Which strain along [001] under uniaxial stress gives Ni3Sb (Pmmn) the wanted transverse strain

The transverse strain of Ni3Sb (Pmmn) was to be brought to 0.76 %, within 0.07 %, by choosing the strain along [001] under uniaxial stress. Each run used PBE in VASP. Runs were possible only at -2, -1, +1 and +2 %.

The search started at -1 %, which gave 0.36 %.

The value so far was too low. Since a crystal that is stretched in one direction usually shrinks across it, the next run used -2 %, which gave 0.76 %. This was within the tolerance, and the search for 0.76 % ended after two runs.